**Using share of Ga replaced by In to steer ScAl2Ga3N6 (Cm) toward a chosen formation energy**

Target: a formation energy of −1.036 eV/atom for ScAl2Ga3N6 (Cm), with a tolerance of 0.020 eV/atom. The setting to vary is the share of Ga replaced by In, and the calculations use r2SCAN in VASP 6.6.1. The settings available for the runs are 0, 33.3, 66.7 and 100 %, and no others.

Run one is at 0 %. It gives −1.172 eV/atom. The value from the first run, made at the extreme setting, is too low. With only one direction left, we take 33.3 % next. The result is −1.048 eV/atom. This is within the tolerance, so the search ends here.